At which strain along [001] under uniaxial stress does the volume per atom of BaSrHf2O6 (P4/mmm) reach 14.226 Å³, within 0.008 Å³? Calculations with CHGNet 0.3.0+D3(BJ) in the chgnet package answer this. Calculations can be run only at the settings -1, -0.5, 0, +0.5 and +1 %, so the answer has to be taken from among these values.

Starting at 0 %, the calculation gives 14.316 Å³. Here the value is too high, and stretching a crystal usually gives it more volume. This points to −1 % as the next setting, which yields 14.229 Å³. This is within the tolerance of the target, so the search ends after two runs.